The target is a maximum zone-centre phonon frequency without LO shift of 140.0 cm⁻¹ for CsF (rock salt), with a tolerance of 2.0 cm⁻¹. The setting varied is pressure, and each point is calculated with PET-OMAD-S in UPET 0.3.1. Calculations are available only at 0, 1, 2 and 3 GPa.

We start at 0 GPa and obtain 111.8 cm⁻¹. At the end of the range, the first run fell short of the target. That leaves the settings on one side only. With 1 GPa, the result is 127.1 cm⁻¹.

A straight line through the two latest results crosses the target at roughly 1.8 GPa. With 2 GPa as the nearest available setting, the run gives 139.5 cm⁻¹. This is within the tolerance, so the search ends after three runs.